To find the biaxial strain in the (10-10) plane that brings the density of GaAs (wurtzite) to 5.06 g/cm³ (within 0.01 g/cm³), I ran a series of GFN1-xTB calculations in tblite 0.8.0. Keep in mind that I can only compute at -1, 0, +1 and +2 %.

At 0 % the first calculation gives 4.99 g/cm³.

The result so far is too low, and stretching a crystal usually lowers its density. That points to -1 %, and the run there gave 5.06 g/cm³.

That falls inside the tolerance, and the search took two runs in total.